**Picking a crystal by minimum direct gap among crystals of two elements**

The question is which of 10 crystals of two elements has a minimum direct gap of 3.315 eV, within 0.200 eV. I calculated the minimum direct gap with vdW-DF-cx in SIESTA 5.4.2, one candidate at a time. The structures themselves come from an earlier relaxation with PBE, not with the method used here.

Here are the candidates with their known mean atomic mass:

| candidate | mean atomic mass (u) |
|---|---|
| SiC (P6_3mc) | 20.0 |
| Na2Te (Pnma) | 57.9 |
| AlN (wurtzite) | 20.5 |
| MgTe (P6_3mc) | 76.0 |
| Ta2O5 (Cmmm) | 63.1 |
| CO2 (C222_1) | 14.7 |
| Li2Te (antifluorite) | 47.2 |
| SiGe (Pmma) | 50.4 |
| SiO2 (C222_1) | 20.0 |
| SiC (wurtzite) | 20.0 |

The earlier results for crystals of two elements point to a trend: a higher mean atomic mass mostly goes along with a smaller minimum direct gap. That's what guides the choice here. SiO2 comes first, at 5.779 eV. Since the result is above the target, I picked a crystal with a higher mean atomic mass, SiGe with 50.4 u, and got 0.622 eV. That's too low, so next is a crystal with a lower mean atomic mass: AlN, at 20.5 u. It gives 4.185 eV. That's above the target. Next is Li2Te, whose mean atomic mass is higher at 47.2 u, and it gives 3.207 eV. Li2Te meets the target with 3.207 eV, against 3.315 eV, after four runs.